This search goes through 11 crystals of space group R3m to find a density of 2.820 g/cm³ within 0.100 g/cm³. The calculations use PBE in VASP 6.6.1, one candidate at a time.

The mean atomic mass of each candidate is already known and is listed below.

```
candidate  mean atomic mass (u)
GaInSe                    87.84
B                         10.81
Si4N                      25.27
SiN                       21.05
MgB5                      13.06
NbWS4                     67.50
La2BeSe4                  86.10
GaBiSe3                  103.12
GeSbTe3                  115.44
DyMgF                     68.60
GaAgI3                   111.66
```

For crystals of space group R3m, earlier results link the mean atomic mass to the density. Those with a higher mean atomic mass mostly have a higher density. The search makes use of this trend.

The first calculation, for Si4N, gives 3.032 g/cm³. Too high a result calls for a lower mean atomic mass. The candidate SiN, at 21.05 u, gives 2.842 g/cm³. This value is within the tolerance. The search ends with this crystal, after two runs.